ScAlO3 (C2/m): biaxial strain in the (001) plane needed for a given volume per atom

Looking for the biaxial strain in the (001) plane that gives ScAlO3 (C2/m) a volume per atom of 11.10 Å³ (within 0.03 Å³). Using rigid-ion Morse in LAMMPS. Settings are limited to 0, +1.5, +3 and +4.5 %. Other values cannot be run.

Run 1, at 0 %, gives 10.90 Å³. Value too low at this point. Stretching a crystal usually gives it more volume, so we try +3 % next. The run gives 11.35 Å³. By a straight line through the last two points, the target lies at about +1.3 %. The run at +1.5 %, the closest setting available, gives 11.12 Å³. That is within the tolerance. We stop here.

Here are the runs in the order they were done.

```
strain (%)  volume per atom (Å³)
0                          10.90
3                          11.35
1.5                        11.12
```